### Screening films that contain barium for a given electron affinity

This section identifies which of 13 films that contain barium reaches an electron affinity of 1.712 eV to within 0.100 eV. Each candidate is calculated in turn with r2SCAN in VASP.

Earlier calculations provide the band gap of each candidate, listed as follows.

| candidate | crystal structure | film | band gap (eV) |
|---|---|---|---|
| Ba2Sr2P2O(100) | I4/mmm | 4.8 Å | 0.94 |
| BaSrTe2(001) | – | 13 Å, Ba at the surface | 1.96 |
| BaTiAg2S4(010) | I222 | 10.5 Å | 1.05 |
| BaS(11-20) | NiAs type | 4.4 Å | 2.86 |
| Ba2MgSO6(110) | Fm-3m | 5.5 Å | 1.99 |
| BaTeO3(001) | P2_1/m | 6.8 Å | 4.10 |
| Ba2FeBiO6(110) | Fm-3m | 5.8 Å | 1.13 |
| BaAgAs(11-20) | P6_3/mmc | 6.8 Å | 0.18 |
| BaLi2GeS4(100) | I-42m | 16.7 Å | 2.53 |
| BaCdAsF(100) | P4/nmm | 8.8 Å | 1.25 |
| ThBaTe4(110) | C2/m | 5.7 Å | 1.37 |
| BaGeO3(001) | P2_12_12_1 | 6.4 Å | 4.23 |
| BaMgC2O6(11-20) | R-3m | 10.1 Å | 4.44 |

For films that contain barium, earlier results indicate that the electron affinity is mostly smaller where the band gap is larger. This trend guides the search. The calculation begins with ThBaTe4(110) and yields 3.984 eV. The value is too high. We therefore turn to BaTeO3(001), whose band gap is larger at 4.10 eV, and obtain 1.241 eV. This is below the target, so a crystal with a smaller band gap is next: BaS(11-20), with 2.86 eV. It gives 1.988 eV. No untried candidate has a band gap in the interval from 2.86 eV to 4.10 eV, which is where the results and the search rule locate the wanted crystal. The search therefore stops here. The nearest result was that of BaS(11-20), 1.988 eV.